To find which of 8 crystals with the rutile structure reaches a density of states near the Fermi level of 0.47 states/eV per atom within 0.01 states/eV per atom, candidates are calculated in turn with WC in FLEUR MaX-R8.1. The calculations start from structures that had previously been relaxed with PBEsol.

The following table lists the candidates together with their known mean atomic mass.

| candidate | mean atomic mass (u) |
|---|---|
| OsO2 | 74 |
| NbO2 | 42 |
| RhO2 | 45 |
| IrO2 | 75 |
| Hf2N | 124 |
| VO2 | 28 |
| RuO2 | 44 |
| PdF2 | 48 |

Among crystals with the rutile structure, a higher mean atomic mass has mostly gone together with a lower density of states near the Fermi level in earlier results, and the search uses this as a guide. The first candidate is RhO2, and its density of states near the Fermi level comes out as 0.60 states/eV per atom. The value is above the target. The next candidate therefore has a higher mean atomic mass: IrO2, at 75 u, gives 0.48 states/eV per atom. The result falls within the tolerance, so this crystal is the one sought, found after two runs.